## Matching a required Debye temperature within a set of crystals that contain magnesium

Calculations with MACE-MPA-0+D3(BJ) in MACE were run on one candidate at a time to find which of 10 crystals that contain magnesium had a Debye temperature of 223.9 K, within 10.0 K. The following values of volume per atom, one per candidate, came from earlier calculations.

| candidate | structure | volume per atom (Å³) |
|---|---|---|
| MgZn3CdO5 | R3m | 12.9 |
| Mg4HfSiO8 | F-43m | 10.6 |
| Ca2MgHg3O6 | C2/m | 16.0 |
| MgZn3CdSe5 | R3m | 24.6 |
| MgZn3CdS5 | R3m | 21.1 |
| MgZnSe2 | R3m | 24.4 |
| MgSiO3 | R-3c | 10.6 |
| CaMg2As2 | P-3m1 | 22.7 |
| Mg2ZrHfTi2O10 | Cm | 12.5 |
| MgZnCd2Te4 | Cm | 33.0 |

Among crystals that contain magnesium, a larger volume per atom had mostly gone with a lower Debye temperature in earlier results, and the choice was guided by this. The search began with MgZn3CdS5, whose Debye temperature came out as 289.4 K. To bring the value down toward the target, MgZn3CdSe5 was taken next for its larger volume per atom of 24.6 Å³. The result was 226.3 K. This crystal met the tolerance, and the search ended with it. In total, two runs were made.